At which share of S replaced by Sb does the lattice parameter c of FeS (P4/nmm) reach 4.9571 Å, within 0.0300 Å? We answer this with rev-vdW-DF2 calculations in VASP 6.6.1. Our choice is restricted to 0, 6.25, 12.5 and 25 %, because these are the only settings at which a run can be done.

We begin with 12.5 %, which gives 5.2597 Å. The value is above the target, but one run does not show the direction. So we try 6.25 %, which gives 5.1157 Å. We moved in the right direction, just not far enough. The next run, at 0 %, gives 4.9740 Å. That is within the tolerance, and the search ends here.